For SiGeO4 (Cmmm), runs with PET-OMat-S+D3(BJ) in UPET were used to locate the strain along [100] under uniaxial stress that gives a mean nearest-neighbour distance of 1.8237 Å ± 0.0010 Å. Results exist for the settings -2, -1, 0, +1 and +2 % only. Intermediate settings were not computed.

The search begins at 0 %, where the result is 1.8135 Å.

As stretching a crystal usually moves its atoms apart, and the value obtained so far was too low, the search continued with +1 %. The result was 1.8186 Å.

A linear estimate from the last two results places the target near +2.0 %. The closest setting, +2 %, gives 1.8240 Å.

The search is complete. The setting +2 % gives 1.8240 Å, within the tolerance.